We search for the biaxial strain in the (010) plane at which the volume per atom of Ni2PdPtSi4 (Pm) reaches 13.62 Å³ within 0.02 Å³, computing each run with PET-OMat-S in UPET. We restrict the calculations to the settings -3.6, -2.4, -1.2 and 0 %, since the setup admits no others.

Starting at 0 %, we find 13.71 Å³.

So far the value is too high. We know that stretching a crystal usually gives it more volume. The next run therefore uses -2.4 % and returns 13.50 Å³.

A linear estimate from the last two runs places the target near -1.0 %. We run at -1.2 %, the closest setting available, and obtain 13.61 Å³.

The result meets the target of 13.62 Å³ within the tolerance, so the search stops here.

Below we list the runs described so far, one row per run, in order of execution.

```
strain (%),volume per atom (Å³)
0,13.71
-2.4,13.50
-1.2,13.61
```